The question is at which strain along [0001] under uniaxial stress the density of RhPb (P6/mmm) reaches 12.544 g/cm³, within 0.007 g/cm³. Calculations with LDA in SIESTA 5.4.2 answer it. Calculations can be performed at 0, +0.5, +1 and +1.5 % and at no other setting.

The search starts at +0.5 %. The result is 12.594 g/cm³. The current value is too high. It is known that stretching a crystal usually lowers its density. The next setting is chosen on that basis. The run uses +1.5 %. It gives 12.523 g/cm³. The last two results define a straight line. It meets the target near +1.20 %. The next run is at +1 %, the nearest available setting, and gives 12.557 g/cm³. Between +1 % and +1.5 % there is no further setting. Their results enclose the target of 12.544 g/cm³. Each result is outside the tolerance. The nearest is +1 %. It gives 12.557 g/cm³. The target would be reached at about +1.19 % on a straight line.

The table below lists all runs described above, in the order in which they were made.

```json
[
  {"strain (%)": 0.5, "density (g/cm³)": 12.594},
  {"strain (%)": 1.5, "density (g/cm³)": 12.523},
  {"strain (%)": 1, "density (g/cm³)": 12.557}
]
```